We want to find the pressure at which RuO4 (P-43n) has an effective hole mass of 3.648 mₑ, within 0.020 mₑ. To find it, we use calculations with rev-vdW-DF2, carried out in VASP 6.6.1. Calculations are available only at the following settings: 0, 0.5, 1 and 2 GPa.

At 0 GPa, the first calculation gives 3.858 mₑ.

Since the first run already sat at one end of the range of settings and its value was too high, the remaining candidates all lie on one side of it. Of these, 0.5 GPa comes next, and it gives 3.656 mₑ. With this, the target of 3.648 mₑ is met within the tolerance, and the search is complete.